The target is a band gap of 0.46 eV for Ge3SnTe4 (Cm), within 0.01 eV. The setting to vary is biaxial strain in the (001) plane. Each run uses r2SCAN in GPAW 26.7.0. The settings at which a calculation may be performed are restricted to -1.5, -1, -0.5 and 0 %.

At 0 %, the first run yields 0.55 eV. An end setting was tried first, and the value was too high. The remaining settings all lie on one side of it. Next comes -1 %, which gives 0.47 eV. This result is within the tolerance. In total the search used two runs.